## What biaxial strain in the (0001) plane brings the in-plane stress of Zn4HgSe2S3 (Cm) to a target value

Using PET-MAD-S 1.6 in UPET, I searched for the biaxial strain in the (0001) plane at which Zn4HgSe2S3 (Cm) has an in-plane stress of −1.360 GPa, within 0.200 GPa. Keep in mind that calculations could only be done for -2, -1, +1 and +2 %.

At −2 %, the first calculation comes out at −2.541 GPa. Here the physics helps: more stretching needs more tensile stress. With the current value too low, the search moves to +1 %, giving 1.166 GPa. From a linear estimate through the last two runs, the target should be near −1.0 %. The closest available setting, −1 %, gives −1.237 GPa. Close enough: the result is within tolerance, and three runs were needed in total.